Among 10 crystals of space group P6/mmm, a crystal with a volume per atom of 18.211 Å³, within 0.300 Å³, is sought. Candidates are calculated one after the other with HSE06 in the unnamed plane-wave code. The mean atomic mass of each candidate is already known and is listed below.

| candidate | mean atomic mass (u) |
|---|---|
| Nb4Al3 | 64.65 |
| SrGa2Pt3 | 135.38 |
| VB2 | 24.19 |
| FeSn | 87.28 |
| SrGa2Ag3 | 91.78 |
| SrGa2Ir3 | 133.95 |
| Cu2Mo | 74.35 |
| IrSn | 155.47 |
| Ta4Al3 | 114.96 |
| TaCu2 | 102.68 |

Earlier results for crystals of space group P6/mmm show that those with a higher mean atomic mass mostly have a larger volume per atom. This trend is used to guide the choice of candidates. A first calculation was made for TaCu2, giving 13.719 Å³. Since the result was too low, IrSn was chosen next for its higher mean atomic mass of 155.47 u. A value of 19.598 Å³ was obtained. Drawing a straight line through the last two results gives a mean atomic mass of about 143.02 u for the target. Among those left, SrGa2Pt3 (135.38 u) is nearest, and it yielded 18.411 Å³. This is the crystal that was looked for, and no further candidates are examined. In total, three runs were required.